The problem is to find the shear strain between [001] and [110] at which the minimum direct gap of MgO (rock salt) reaches 4.51 eV, within 0.01 eV. Calculations with AM05 in VASP are used to answer it. The search is restricted to the settings at which runs can be performed, namely 0, +1.5, +3 and +4.5 %.

A first calculation at 0 % gives a value of 4.70 eV. The first run was made at the extreme setting, and the value obtained is too high. Only settings on one side remain, so +3 % is taken next. It gives 4.58 eV. A linear estimate from the last two results places the target near +4.8 %. We therefore run at +4.5 %, the nearest setting available, and obtain 4.51 eV. This lies within the tolerance of the target, and the search ends here after three runs.